**Matching a target minimum optical phonon frequency within crystals that contain lead**

To find which of 11 crystals that contain lead has a minimum optical phonon frequency of 43 cm⁻¹ within 5 cm⁻¹, candidates are calculated one at a time with GFN1-xTB in tblite 0.8.0. The candidates and their known mean atomic mass are as follows:

```
candidate          mean atomic mass (u)
ZnPb4Se5 (I4/mmm)                 128.9
Si4PbC5 (I-4)                      38.0
Ge5PbC6 (P3m1)                     53.5
Si5Ge3PbC3 (P3m1)                  50.1
Ge11Pb (P3m1)                      83.8
Si3PbC4 (Pmm2)                     42.4
Si4GePbN8 (F-43m)                  36.0
Si3Ge2PbC2 (Pm)                    57.6
Si4GePbN8 (Pm)                     36.0
Si2PbN4 (Pm)                       45.6
Si5PbC6 (P31m)                     35.0
```

In earlier results for crystals that contain lead, mean atomic mass and minimum optical phonon frequency have mostly moved in opposite directions, a higher mean atomic mass going with a lower minimum optical phonon frequency. This helps decide which candidate to try. For the first candidate, Si5PbC6, the result is 140 cm⁻¹. Since the value is too high, the search turns to a higher mean atomic mass, choosing Ge11Pb (83.8 u). It gives 24 cm⁻¹. Too low, so Si3Ge2PbC2 (Pm) is tried next, with a lower mean atomic mass of 57.6 u. Its result is 75 cm⁻¹. The search ended without a match. Judging by the results so far and the rule that guided the search, the wanted crystal should have a mean atomic mass between 57.6 u and 83.8 u, but none of the untried candidates falls in that range. The closest result was that of Ge11Pb, at 24 cm⁻¹.